This page records a search among 13 crystals that contain oxygen for a maximum zone-centre phonon frequency without LO shift of 387.13 cm⁻¹ (tolerance 20.00 cm⁻¹). Calculations were done one by one with PBE+D3 in CP2K 2026.2.

Earlier calculations already give the volume per atom for all candidates. Here they are:

| candidate | structure | volume per atom (Å³) |
|---|---|---|
| Ge2CO2 | I-4m2 | 12.37 |
| SnO2 | rutile | 12.63 |
| PbO | P4/nmm | 21.17 |
| Ba2O3 | I4_1md | 19.65 |
| Ba2SbPO6 | Fm-3m | 13.68 |
| LuBiO3 | P3m1 | 14.41 |
| AlGaIn2O6 | R3 | 11.18 |
| CuBiO2 | P3m1 | 16.97 |
| Bi4PIO4 | C2/m | 20.56 |
| In2Pb2O5 | Ima2 | 16.88 |
| Li3ClO | Pm-3m | 11.27 |
| SnPbO2 | P4mm | 19.77 |
| SnSiO4 | Cmmm | 10.21 |

In earlier results for crystals that contain oxygen, the maximum zone-centre phonon frequency without LO shift is mostly lower when the volume per atom is larger. This trend guides the choice.

The search starts at In2Pb2O5, whose maximum zone-centre phonon frequency without LO shift is 595.22 cm⁻¹. Since the result is above the target, I picked PbO, with a larger volume per atom of 21.17 Å³. Its result is 381.92 cm⁻¹. With 381.92 cm⁻¹, PbO reaches the target of 387.13 cm⁻¹. I needed two runs.